We looked for a crystal with a maximum zone-centre phonon frequency without LO shift of 156 cm⁻¹, within 20 cm⁻¹, among 11 crystals of space group I4/mmm. Each candidate was calculated in turn with PBE in the unnamed plane-wave code.

Earlier calculations had already given the bulk modulus for every candidate. These values are collected below.

```
candidate  bulk modulus (GPa)
K3Na2Br5                   15
YScSi                      74
In4Ag                      39
CuAgSn                     69
Ti2N2O                    169
Y2ScAlN4                  173
YScPb                      60
Nb2S5                      56
W2MoN3                    341
MnSi2                     188
SrCa2F6                    73
```

For crystals of space group I4/mmm, earlier work had found that the maximum zone-centre phonon frequency without LO shift tended to be higher when the bulk modulus was higher. This served as a guide in choosing candidates.

1. A first calculation, for MnSi2, gave a maximum zone-centre phonon frequency without LO shift of 485 cm⁻¹.
2. The result exceeded the target, and a candidate with a lower bulk modulus was chosen, Nb2S5 at 56 GPa. This gave 492 cm⁻¹.
3. Against expectation, the result for Nb2S5 lay further from the target, showing that the bulk modulus was not all that counted. Further candidates followed. Since the result was too high, the search moved to K3Na2Br5, a crystal with a lower bulk modulus of 15 GPa. Its value was 155 cm⁻¹.

This crystal was therefore the one sought, and the search ended after three runs.